Among 9 crystals that contain tin, we look for one whose minimum direct gap comes to 2.12 eV within 0.10 eV, calculating the minimum direct gap with PBE in GPAW for one candidate after another. As a starting point, the following table lists the mean nearest-neighbour distance for each candidate, as known from earlier calculations.

| candidate | structure | mean nearest-neighbour distance (Å) |
|---|---|---|
| NaSnBr2F | P4/mmm | 2.839 |
| Mg2SnO4 | spinel | 2.021 |
| HfSiSnO6 | P2 | 1.776 |
| SnSiO3 | cubic perovskite | 2.012 |
| Si5Sn | P31m | 2.402 |
| SrSnO3 | Pnma | 2.175 |
| Mg4SiSnO8 | P2/m | 1.960 |
| Ba2SrSn3O9 | P-3m1 | 2.242 |
| MgAl4SnO8 | F-43m | 1.986 |

Earlier results for crystals that contain tin show that those with a larger mean nearest-neighbour distance mostly have a smaller minimum direct gap. This guides the choice among the candidates.

The first candidate is SrSnO3, whose minimum direct gap comes out as 1.81 eV. Being too low, this points towards a smaller mean nearest-neighbour distance. The candidate Mg2SnO4, with a mean nearest-neighbour distance of 2.021 Å, gives 1.97 eV. A straight line through the last two results puts the target at a mean nearest-neighbour distance of about 1.877 Å. Of the candidates left, Mg4SiSnO8 comes nearest, with 1.960 Å, and it gives 3.41 eV. To bring the result down, a crystal with a larger mean nearest-neighbour distance is chosen, namely SnSiO3 at 2.012 Å, and it yields 2.17 eV. That agrees with 2.12 eV within the tolerance, so this crystal is the one we were looking for.